## Dependence of the change in volume per atom of Na2Te (antifluorite) on the pressure

This section determines the pressure that brings the change in volume per atom of Na2Te (antifluorite) to -6.9 %, to within 0.6 %, using PW91 as implemented in GPAW. Calculations are available only at the settings 1.5, 3, 4.5 and 6 GPa.

Starting at 4.5 GPa, the calculation produces -15.2 %. A second point is needed, as the value is too low but one run cannot show which way to go. At 1.5 GPa, the result is -6.5 %. This is close enough to the target of -6.9 %, and the search stops. An interpolation between the calculated points places the exact value of -6.9 % at roughly 1.64 GPa.